Calculations with PET-MAD-S 1.6 in UPET 0.3.1 are used to search 11 crystals that contain tantalum for one whose formation energy comes to -0.401 eV/atom, allowing a deviation of 0.050 eV/atom, with one candidate calculated at a time. Earlier calculations have already provided the volume per atom for every candidate, and these values are collected below.

\begin{tabular}{lrr}
\hline
candidate & structure & volume per atom (Å³) \\
\hline
ScTaP2 & P3m1 & 17.4 \\
TaNb2N3 & P-6m2 & 10.9 \\
Mg2TaN3 & C2/m & 10.4 \\
TiTa & Pmm2 & 17.5 \\
Hf3Ta2NbC6 & C2/m & 11.7 \\
ScTaInC & P-6m2 & 16.6 \\
TiTaCN & R3m & 10.5 \\
TaSiC2 & R3m & 12.2 \\
Ta2WMo2 & C2/m & 16.6 \\
TiTaNbAl5 & P4/mmm & 16.4 \\
TaNbAl6 & P4/mmm & 15.7 \\
\hline
\end{tabular}

Previous results for crystals that contain tantalum suggest a common trend: where the volume per atom is larger, the formation energy is mostly higher as well, and the search draws on this. The search begins with TiTaNbAl5, whose formation energy comes out as -0.348 eV/atom. With the value too high, the next choice is TaNbAl6, which has a smaller volume per atom of 15.7 Å³ and gives -0.426 eV/atom. This crystal is therefore the one that was sought, and the search ends here.